### A target minimum direct gap among crystals that contain tellurium

This search asks which of 13 crystals that contain tellurium has a minimum direct gap of 2.40 eV, within 0.04 eV. We calculate the minimum direct gap with r2SCAN+rVV10 in VASP, one candidate at a time.

From earlier calculations, the formation energy of every candidate is known:

```
candidate,formation energy (eV/atom)
GeBiSb3Te7 (P3m1),-0.144
Sn4Te2SeS (Pm),-0.371
LiYTe2 (R-3m),-1.542
GaGeTe3 (P-31m),-0.153
BiTeCl (P6_3mc),-0.705
SnPbTe2 (Amm2),-0.352
Ge3Te2Se (P3m1),-0.081
WTeSe (P-6m2),-0.305
PbTe (rock salt),-0.507
Ge2Sb4Te7Se (Pm),-0.117
ScInTe3 (Cmc2_1),-0.916
InGeSbTe4 (R3m),-0.190
SrMgTe2 (P4/mmm),-1.373
```

This trend holds for crystals that contain tellurium in earlier results: as the formation energy gets higher, the minimum direct gap mostly gets smaller. It guides which candidate comes next.

1. First, we calculate GaGeTe3 and obtain 0.41 eV.
2. To raise the value, the next candidate is LiYTe2, with a lower formation energy of -1.542 eV/atom. It gives 2.42 eV.

With this result inside the tolerance, the search is complete.